For Ta3NbO10 (Pm), the aim is a mean nearest-neighbour distance of 1.9445 Å within 0.0010 Å, reached by varying the strain along [010] under uniaxial stress. The runs use PBE in VASP 6.6.1. Runs can be carried out at -1, -0.5, 0, +0.5 and +1 %, and at no other setting.

Starting at −0.5 %, the calculation returns 1.9369 Å. Physical reasoning fixes the next step. The present value is too low, and stretching a crystal usually moves its atoms apart, so the search continues with +0.5 %, giving 1.9451 Å. This satisfies the tolerance, which concludes the search. Interpolation between the runs places a value of exactly 1.9445 Å at about +0.427 %.